The task is to find the share of Se replaced by Te that brings the volume per atom of ZnHgSeS (P3m1) to 28.219 Å³, within 0.100 Å³. Each run is a calculation with PBE in VASP 6.6.1. Runs are possible at 0, 25, 50, 75 and 100 %, and at no other setting.

The first run, at 75 %, gives 27.437 Å³. The value is below the target. The direction to move is not yet known, so we try 25 %. The result is 25.948 Å³. The result moved further from the target. The next setting, 100 %, lies on the other side. There the value is 28.193 Å³. This is within the tolerance. No further run is needed.

For reference, the runs are listed below in the order in which they were made.

| share replaced (%) | volume per atom (Å³) |
|---|---|
| 75 | 27.437 |
| 25 | 25.948 |
| 100 | 28.193 |